Using PBEsol in VASP, I searched for the strain along [001] under uniaxial stress at which Al2GaIn3As3P3 (Cm) has a volume per atom of 23.97 Å³, within 0.02 Å³. Keep in mind that calculations could only be done for -3, -2, -1 and 0 %.

A first run at 0 % yields 24.08 Å³.

Here the physics helps: stretching a crystal usually gives it more volume. With the current value too high, the search moves to -1 %, giving 23.97 Å³.

That is within tolerance of the target, so the search stops here.